This entry seeks the shear strain between [0001] and [11-20] at which Hf (hcp) has a Fermi velocity of 3.746 ×10⁵ m/s. A deviation of 0.005 ×10⁵ m/s is accepted. The runs use PBE+SOC in FLEUR. The crystal structures had been relaxed beforehand with PBEsol. Runs are available only at the following settings: 0, +1.5, +3 and +4.5 %.

The search starts at +4.5 %. The value there is 3.662 ×10⁵ m/s.

The first setting tried was the outermost one available. The value it produced was too low. Only one direction is left open. The next run uses +1.5 % and returns 3.744 ×10⁵ m/s. This lies within the tolerance, and the search ends.